### Tuning Li (bcc) to a chosen density by varying the pressure

We want to find the pressure that brings the density of Li (bcc) to 0.641 g/cm³, give or take 0.005 g/cm³, using PBE in Quantum ESPRESSO. Runs can be done at 0, 1, 2 and 3 GPa, but not at any setting in between or beyond.

We start at 0 GPa and get 0.569 g/cm³. The current result is too low. Given that pressure raises the density, the setting 1 GPa is the sensible next step, and it yields 0.607 g/cm³. From a straight line through the two latest results, the target should be reached at about 1.9 GPa. Running at 2 GPa, the nearest option, gives 0.640 g/cm³. That falls close enough to 0.641 g/cm³, and the search is done.